**Finding a set minimum direct gap among crystals that contain arsenic**

Target: a minimum direct gap of 2.976 eV, within 0.050 eV. Candidates: 12 crystals that contain arsenic. Each is calculated in turn with G0W0@PBE in VASP. Geometries were not relaxed here. They were taken from a relaxation with r2SCAN.

The mean atomic mass of each candidate is already known:

```
candidate      structure  mean atomic mass (u)
Al4AsP3             Amm2                 34.47
Al2Ga4As3P3           Pm                 54.21
Tl2SnAs2S6           P-3                 79.06
BAs          zinc blende                 42.87
B3SbAs2             Imm2                 50.67
Al2AsP              P3m1                 39.96
ZrTiCo2As2         P-4m2                 67.80
NaMgAs            P4/nmm                 40.74
CaBe2As2           P-3m1                 41.59
Ga2InAs2P           Imm2                 72.51
AlInAsP             Pmm2                 61.92
Al3InAs4           P-43m                 61.93
```

For crystals that contain arsenic, earlier results indicate that the minimum direct gap is mostly smaller where the mean atomic mass is higher. The search uses this to decide which candidate to try. Ga2InAs2P is calculated first. It gives 1.201 eV. The result is below the target. Al2AsP has a lower mean atomic mass (39.96 u) and is tried next. It gives 2.948 eV. That matches 2.976 eV. Search done after two runs.